**Which pressure gives La2BeSb2Te (P-6m2) the density we want**

Here's the question. At what pressure does the density of La2BeSb2Te (P-6m2) reach 5.024 g/cm³, within 0.030 g/cm³? We answer it with r2SCAN+SOC calculations in the unnamed code. We can't pick any setting we like. We can run at 0, 1.5, 3 and 6 GPa, and only there.

The first run is at 0 GPa, and it gives 4.671 g/cm³. The last value was too low. We know pressure raises the density. That tells us the side to search. 1.5 GPa is next, and it gives 4.858 g/cm³. Put a straight line through those two points. The target sits at roughly 2.8 GPa. We run 3 GPa, the nearest setting, and get 5.028 g/cm³. Close enough to 5.024 g/cm³. We can stop.

Let's put all the runs in one table, first to last.

| pressure (GPa) | density (g/cm³) |
|---|---|
| 0 | 4.671 |
| 1.5 | 4.858 |
| 3 | 5.028 |